### Locating a target band gap among crystals that contain gallium

Among 11 crystals that contain gallium, one with a band gap of 0.583 eV to within 0.100 eV is sought. Each candidate in turn is calculated with SCAN in VASP. The crystal structures had been relaxed beforehand with r2SCAN.

For all candidates, the mean atomic mass is known beforehand. It is listed below.

| candidate | mean atomic mass (u) |
|---|---|
| Ga2O3 (C2/m) | 37 |
| V4GaTe8 (F-43m) | 100 |
| AlGaAsP (Cm) | 51 |
| Zn3GaInO6 (R3m) | 43 |
| GaIn3N4 (Pm) | 59 |
| GaIn3Sb2As2 (Cm) | 101 |
| Ga2SbP (Pm) | 73 |
| Ga6SbAs2P3 (Pm) | 65 |
| GaInO3 (R-3c) | 47 |
| TaGaO4 (C2/m) | 52 |
| Ga3Fe (P4_2/mnm) | 66 |

Previous results for crystals that contain gallium show mean atomic mass and band gap mostly moving in opposite directions, those with a higher mean atomic mass having a smaller band gap. This guides the selection.

The first candidate is Ga2O3, whose band gap comes out as 2.811 eV. The value exceeds the target, so the search moves to a higher mean atomic mass, taking Ga2SbP (73 u). Its result is 0.389 eV. A linear estimate from the last two results places the target near a mean atomic mass of 70 u. The closest remaining candidate is Ga3Fe, at 66 u, which yields 0.650 eV. The value matches 0.583 eV within the tolerance, so this is the crystal sought.